At which pressure does the mean nearest-neighbour distance of Ta2NbSi6 (C222) reach 2.584 Å, within 0.001 Å? Calculations with SevenNet-l3i5 in SevenNet answer this. At settings other than 0, 2.5, 5 and 7.5 GPa, no runs can be done.

With 5 GPa as the starting point, the value is 2.568 Å. It is known that pressure usually brings the atoms closer together. With the current value too low, that points to 2.5 GPa, and the run there gives 2.576 Å. Following a straight line through the last two runs leads to about 0.0 GPa. At 0 GPa, nearest to that, the result is 2.584 Å. This falls within the tolerance, so the search for 2.584 Å ends with three runs.